We seek the thickness of a film with (001) faces at which the surface energy of TiSi2 (Cmcm) reaches 1.961 J/m² within 0.007 J/m², using calculations with PBEsol in Quantum ESPRESSO 7.5. Computations were restricted to 5.3, 7.1, 8.9 and 10.7 Å.

A first run at 8.9 Å gives 1.854 J/m². This is too low, and one run does not show which way to go, so a second run is made at 10.7 Å. It gives 1.825 J/m².

The step was in the wrong direction. A run at 7.1 Å, on the opposite side, gives 1.879 J/m². The result moved toward the target without reaching it, so we continue to 5.3 Å, which gives 1.960 J/m². This meets the target within tolerance, which ends the search.

All runs described above are listed below in the order in which they were performed.

| thickness (Å) | surface energy (J/m²) |
|---|---|
| 8.9 | 1.854 |
| 10.7 | 1.825 |
| 7.1 | 1.879 |
| 5.3 | 1.960 |